# Choosing the pressure at which NaLi2F3 (Immm) attains a required lattice parameter c

At which pressure does the lattice parameter c of NaLi2F3 (Immm) reach 8.9800 Å, to within 0.0100 Å? Calculations with PBE in CP2K are used to find out. Only the settings 0, 1.5, 3, 4.5 and 6 GPa are available for calculation.

A first calculation at 0 GPa yields 9.1751 Å. As things stand the result is too high. We know that pressure usually shortens the lattice parameters, and this points towards 1.5 GPa. That setting gives 9.1020 Å.

A straight line through the last two runs reaches the target at about 4.0 GPa. The nearest available setting is 4.5 GPa, which gives 8.9747 Å. Since this is close enough to 8.9800 Å, the search ends at this point.